A series of PBEsol calculations with VASP was used to identify the biaxial strain in the (001) plane at which the density of InTe (I4/mcm) comes to 6.48 g/cm³, within 0.01 g/cm³. Calculations are available only at the following settings: 0, +1, +2 and +3 %.

The first setting, 0 %, gives a value of 6.57 g/cm³. It is known that stretching a crystal usually lowers its density. As the value so far was too high, the search moved to +1 %, where the result was 6.48 g/cm³. With the target of 6.48 g/cm³ reproduced within the tolerance, the search is complete.